This search varies the biaxial strain in the (001) plane for SiGe3O8 (Immm) until its band gap comes within 0.040 eV of 4.021 eV. Each run uses HSE06@PBE in GPAW 26.7.0. These calculations use structures relaxed earlier with PBE. Runs are possible only at -3, -2, -1 and 0 %.

At 0 %, the first result is 3.745 eV.

The opening run takes an extreme setting. Its value comes out too low, so only the settings on one side stay in play. Next is -1 %, which gives 4.027 eV. The value falls within the tolerance. No further run is needed.